Using VASP 6.6.1 with r2SCAN+rVV10, we look for the pressure at which the density of Ba2TiSnO6 (Fm-3m) comes to 6.82 g/cm³, to within 0.02 g/cm³. Sampling is restricted to 0, 3, 6 and 9 GPa, with nothing in between.

The search begins at 6 GPa, with a result of 6.92 g/cm³. So far the result is too high. Because pressure raises the density, the search turns to 0 GPa. The run there gives 6.70 g/cm³. By a linear estimate, the target lies at about 3.3 GPa. Running at the nearest setting, 3 GPa, yields 6.81 g/cm³. The target of 6.82 g/cm³ is met within the tolerance, and the search is complete after three runs.